The question: which of 10 crystals of three elements has an effective hole mass of 1.40 mₑ, within 0.03 mₑ? The effective hole mass is calculated with PBE+D3 in Quantum ESPRESSO, for one candidate at a time. The structures were relaxed beforehand with PBE+D3(BJ).

We start from known values. Earlier calculations give the minimum direct gap listed here for each candidate.

<table>
<tr><th>candidate</th><th>minimum direct gap (eV)</th></tr>
<tr><td>Sb4Te3Se3 (Pmn2_1)</td><td>0.45</td></tr>
<tr><td>GaInSe2 (P6_3mc)</td><td>0.39</td></tr>
<tr><td>MgZnCl4 (P2/m)</td><td>4.47</td></tr>
<tr><td>ZnSiN2 (R3m)</td><td>0.74</td></tr>
<tr><td>GaInSe2 (R3m)</td><td>0.33</td></tr>
<tr><td>GaInS2 (P6_3mc)</td><td>0.99</td></tr>
<tr><td>Al2SeS (P-6m2)</td><td>2.38</td></tr>
<tr><td>Al4Se3S (P3m1)</td><td>2.20</td></tr>
<tr><td>In2SeS (P-3m1)</td><td>0.58</td></tr>
<tr><td>B2PN (Cmm2)</td><td>0.95</td></tr>
</table>

Earlier work on crystals of three elements helps here. In those crystals, the effective hole mass mostly rises as the minimum direct gap rises. So we pick candidates accordingly.

Our first choice is ZnSiN2. The calculation gives 0.59 mₑ. This is below the target. Next comes MgZnCl4, whose minimum direct gap is larger: 4.47 eV. It gives 1.40 mₑ. The search ends here. This crystal is the one.